## Reaching a target Debye temperature in RbCl (rock salt) by adjusting the pressure

For RbCl (rock salt), the aim is a Debye temperature of 178 K, within 1 K. The pressure is varied, and each setting is calculated with PET-OMAD-S in UPET 0.3.1. No settings other than 0, 0.5, 1 and 2 GPa can be run.

The initial run is made at 0 GPa and gives 174 K.

The first run used an extreme setting, and its value was too low. Only settings on one side therefore remain. The next run uses 1 GPa. It gives 179 K.

This result is within the tolerance. No further run is needed.

An interpolation between the runs places the exact value of 178 K near 0.800 GPa.